At which pressure does the lattice parameter b of WSnO5 (Cc) reach 4.866 Å, within 0.006 Å? This is answered with SevenNet-l3i5 calculations in SevenNet. Calculations can be carried out only at the following settings: 0, 2, 4 and 6 GPa.

A first run at 0 GPa yields 4.913 Å.

At this stage the value is too high. Given that pressure usually shortens the lattice parameters, 2 GPa is the setting to try next, and it gives 4.867 Å.

This meets the target of 4.866 Å within the tolerance, and no further runs are needed after two runs.